We look among 14 crystals that contain chlorine for one with a minimum direct gap of 3.285 eV, within 0.200 eV. The candidates are calculated one after the other with rev-vdW-DF2, using Quantum ESPRESSO. Earlier calculations give the formation energy for every candidate, as set out in the following table.

| candidate | formation energy (eV/atom) |
|---|---|
| PCl3 (P6_3) | −0.8186 |
| CdSiCl6 (R3) | −1.1791 |
| LiCl (I4/mmm) | −1.9352 |
| LiAgCl2 (P4/mmm) | −1.2320 |
| Al2PCl (P3m1) | −0.3579 |
| AsCl3 (P2_12_12_1) | −0.8352 |
| BaSnCl4 (R-3m) | −1.9565 |
| PbICl (Pnma) | −1.1339 |
| AuCl3 (P2_1/c) | −0.4045 |
| Hg3Bi2S2Cl8 (C2/m) | −0.8538 |
| PtBrCl (Cc) | −0.3907 |
| PCl2 (P-1) | −0.6964 |
| NaAgCl2 (P4/mmm) | −1.2542 |
| LiCl (CsCl type) | −1.7213 |

Within crystals that contain chlorine, earlier calculations suggest that a higher formation energy usually comes with a smaller minimum direct gap. That tendency guides which candidate is tried next.

The search begins with PtBrCl, for which the calculation gives 1.249 eV. Since the value falls short of the target, the next candidate should have a lower formation energy. This is PbICl, at −1.1339 eV/atom, which yields 2.757 eV. The last two results, taken on a straight line, point to a formation energy of about −1.3941 eV/atom. We therefore take NaAgCl2, whose formation energy of −1.2542 eV/atom is nearest, and obtain 3.246 eV. This is the crystal that was sought, so the search stops after three runs.